This search covers 9 crystals that contain tellurium. The goal is an effective hole mass of 0.24 mₑ, within 0.01 mₑ. Each candidate is calculated in turn with PBE in VASP. Previously calculated values of the minimum direct gap are shown below. Each row is one candidate.

| candidate | structure | minimum direct gap (eV) |
|---|---|---|
| Mg4CdTe5 | R3m | 1.61 |
| Mg8TeSe3S4 | P3m1 | 1.29 |
| Zn4CdTe5 | I-4m2 | 0.91 |
| Sb4Te3S3 | C2/m | 0.33 |
| Sn3Pb4Te7 | C2/m | 0.37 |
| In4Te2SeS | Cm | 0.56 |
| Zn4Te3Se | P3m1 | 0.59 |
| TaCu3Te4 | P-43m | 1.60 |
| Sn2TeS | Pm | 0.59 |

Candidates are chosen with one trend in mind. In earlier results for crystals that contain tellurium, those with a larger minimum direct gap mostly show a larger effective hole mass.

For Sn3Pb4Te7, the first candidate, the effective hole mass is 0.09 mₑ. The result is below the target. The next candidate should have a larger minimum direct gap. That is Zn4CdTe5, at 0.91 eV, which gives 0.17 mₑ. The last two results, joined by a straight line, suggest a minimum direct gap of about 1.38 eV. Mg8TeSe3S4 is nearest among those left, at 1.29 eV. It gives 0.47 mₑ. The search ends here without a match. Based on the results so far and the rule that guided the search, the wanted crystal should have a minimum direct gap between 0.91 eV and 1.29 eV. None of the untried candidates falls in that range. The closest result was that of Zn4CdTe5, at 0.17 mₑ.